The aim is to find which of 9 crystals of space group Pm has a formation energy of -0.6338 eV/atom, within 0.0300 eV/atom, calculating one candidate at a time with PBE+D3(BJ) in GPAW 26.7.0. For all candidates the mean atomic mass is known in advance, as the table shows.

```
candidate       mean atomic mass (u)
TaMoSe2S2                         83
GeSnSe3S                          77
BiSb4As3Te6Se6                   108
ZrPtP2Cl2                         70
Pt2Re2TeSe7                      120
ZrSnTe2Se2                       104
W3MoTeSe4S3                       99
BiSb3Te6                         134
HfWSe2S2                          97
```

In earlier results for crystals of space group Pm, mean atomic mass and formation energy mostly rise together: a higher mean atomic mass goes with a higher formation energy. This guides the choice.

1. The search begins with BiSb3Te6, which gives -0.1448 eV/atom.
2. Since the result is too high, ZrSnTe2Se2 is chosen next for its lower mean atomic mass of 104 u, and it gives -0.6361 eV/atom.

Being within the tolerance, this crystal concludes the search.